## Finding the biaxial strain in the (001) plane that gives LaP (rock salt) a target volume per atom

We ask at which biaxial strain in the (001) plane the volume per atom of LaP (rock salt) reaches 27.935 Å³, within 0.100 Å³, and answer with r2SCAN calculations in GPAW 26.7.0. Runs are available at -2.4, -1.2, 0, +1.2 and +2.4 % and at no other setting.

We start at −1.2 % and obtain 27.445 Å³. With the value too low, the study turns to the side that the physics favours, because stretching a crystal usually gives it more volume. It runs +1.2 % and obtains 28.550 Å³. The last two runs define a straight line that hits the target at about −0.1 %. We calculate at the nearest available setting, 0 %, which gives 27.996 Å³. This is within the tolerance, so the search ends.

The table below lists every run described above, in the order we carry them out.

| strain (%) | volume per atom (Å³) |
|---|---|
| −1.2 | 27.445 |
| 1.2 | 28.550 |
| 0 | 27.996 |